## Finding the pressure at which PaRbF6 (Cmme) reaches a target density

The task is to tune the pressure for PaRbF6 (Cmme) until its density is 5.95 g/cm³, give or take 0.06 g/cm³. Each run is a PET-MAD-S 1.6+D3(BJ) calculation in UPET 0.3.1. The available settings are 0, 2.5, 5 and 7.5 GPa. No other values can be run.

The first run is at 0 GPa. It gives 4.88 g/cm³.

So far the value is too low. Physics helps here: pressure raises the density. The next run therefore uses 2.5 GPa and gives 5.43 g/cm³.

A straight line through the last two runs reaches the target at about 4.9 GPa. The nearest available setting is 5 GPa. It gives 5.79 g/cm³.

The direction is right, so we keep going. At 7.5 GPa, the result is 6.08 g/cm³.

No setting meets the target. 5 GPa and 7.5 GPa are neighbours, and 5.95 g/cm³ lies between their results. Neither result is within the tolerance. The closest is 7.5 GPa, with 6.08 g/cm³. A straight line between the two results reaches 5.95 g/cm³ at about 6.4 GPa.